Calculations with LDA in FLEUR MaX-R8.1 are used to identify the biaxial strain in the (0001) plane that brings the minimum direct gap of ZnSe (wurtzite) to 0.940 eV, within 0.006 eV. The crystal structures used in these calculations had previously been relaxed with PBE. Calculations can be performed only at the following settings: -1, 0, +1 and +2 %.

A first calculation is carried out at +2 % and returns 0.811 eV. The search began at the edge of the range of settings, where the computed value proved too low. All remaining candidates lie on a single side, and among them +1 % is examined next, with a result of 0.900 eV. Although the previous step moved toward the target, it fell short. The search continues further at 0 %, which yields 0.925 eV. According to a linear estimate from the last two runs, the target lies at about -0.6 %. The calculation is carried out at -1 %, the nearest available setting, and produces 0.940 eV. With this result the target of 0.940 eV is met within the tolerance, and the search is complete.